Using r2SCAN in VASP, we look for the strain along [001] under uniaxial stress at which the minimum direct gap of BaTiO3 (P4mm) comes to 2.75 eV, with a tolerance of 0.01 eV. The crystal structures come from an earlier relaxation with PBE. We can only run the calculations at -1.2, 0, +1.2 and +2.4 %.

At 0 %, our first run yields 2.71 eV. Because the result is too low and one run gives no direction, we add a run at +2.4 %, which yields 2.79 eV.

We fit a straight line to the last two runs and find the target at roughly +1.2 %. Running at +1.2 %, the nearest available setting, gives 2.75 eV. Since the value is within the tolerance, the search ends.